This section reports on a search for the biaxial strain in the (0001) plane at which Ca2AsCl (P3m1) attains a band gap of 1.912 eV, with a tolerance of 0.020 eV. All runs use PBE+D3 in SIESTA. The runs are restricted to -1.5, 0, +1.5 and +3 %, and no other settings are available.

The initial run was made at 0 % and produced 1.961 eV. The value exceeds the target, but from one run it cannot be told which way to go. A second calculation at +3 % was carried out for this reason and yielded 2.073 eV. A linear estimate from the last two results places the target at about -1.3 %. The run was made at -1.5 %, the closest setting available, and yielded 1.856 eV. Between the neighbouring settings -1.5 % and 0 % the result passes the target of 1.912 eV, yet neither setting lies within the tolerance. The nearest result is that of 0 %, namely 1.961 eV. Interpolating linearly, the target would be reached at roughly -0.7 %.